### Finding the biaxial strain in the (11-20) plane at which GdYTe2 (P-6m2) has a given density

Find the biaxial strain in the (11-20) plane for which the density of GdYTe2 (P-6m2) equals 7.14 g/cm³, within 0.01 g/cm³. The calculations use PBEsol and run in VASP. A calculation is possible at -1.2, 0, +1.2 and +2.4 %, but at no other setting.

The first run is at 0 %. It gives 7.24 g/cm³.

We have a value that is too high. It is known that stretching a crystal usually lowers its density. This points to +1.2 % as the next setting. That run gives 7.14 g/cm³. This value is close enough to the target of 7.14 g/cm³. The search stops here.